Which pressure gives Al4SbAsP2 (Pmm2) a band gap of 0.41 eV, within 0.01 eV? Each run is a PBEsol calculation in GPAW. The available settings are 0, 1.5, 3 and 6 GPa, and no runs can be made at other values.

The first run, at 0 GPa, gives 0.47 eV. With the first run at one end of the range and its value too high, there is only one direction left to search. 3 GPa comes next and yields 0.35 eV. A straight line through the last two runs reaches the target at about 1.5 GPa. Nearest available setting: 1.5 GPa, giving 0.41 eV. This meets the target within the tolerance, and no further runs are needed.